We calculate the density of states near the Fermi level of 8 crystals that contain sulfur one by one with PBE in CP2K 2026.2 until one reaches 0.41 states/eV per atom within 0.01 states/eV per atom. All structures have already been relaxed with r2SCAN+D3(BJ), and we use them as they are. The table below lists the mean atomic mass of each candidate, which is already known.

```
candidate	mean atomic mass (u)
NbSn2SeS5 (P3m1)	63.29
ZrTaS4 (P2/m)	66.74
TaPtS4 (P2/m)	84.05
TaWSe2S2 (P3m1)	97.81
NbPtS4 (P2/m)	69.37
Sn2CS2 (I4/mmm)	62.71
ReSeS (P-3m1)	99.08
TaSnS4 (P2/m)	71.32
```

Earlier results for crystals that contain sulfur show that those with a higher mean atomic mass mostly have a higher density of states near the Fermi level, and this guides the choice.

The search begins with Sn2CS2. Its density of states near the Fermi level is 0.27 states/eV per atom. We are below the target and move to a higher mean atomic mass: TaSnS4, at 71.32 u, yields 0.41 states/eV per atom. This crystal is the one the search looks for, so it ends here.